# Tuning the maximum zone-centre phonon frequency without LO shift of LaLuO3 (P3m1) by strain along [0001] under uniaxial stress

To establish the strain along [0001] under uniaxial stress that gives LaLuO3 (P3m1) a maximum zone-centre phonon frequency without LO shift of 509.81 cm⁻¹, within 0.60 cm⁻¹, a series of PBE calculations is run in VASP. Calculations are available only at -1.6, -0.8, 0, +0.8 and +1.6 %.

The search begins at 0 %, where the result is 511.57 cm⁻¹. This is above the target. As a single run does not show which direction to take, a second run is made at +0.8 %. It gives 508.77 cm⁻¹. Between the neighbouring settings 0 % and +0.8 % the result passes through 509.81 cm⁻¹, but neither setting gives a value within the tolerance. The closest result, 508.77 cm⁻¹, belongs to +0.8 %. A linear estimate places the target at about +0.50 %.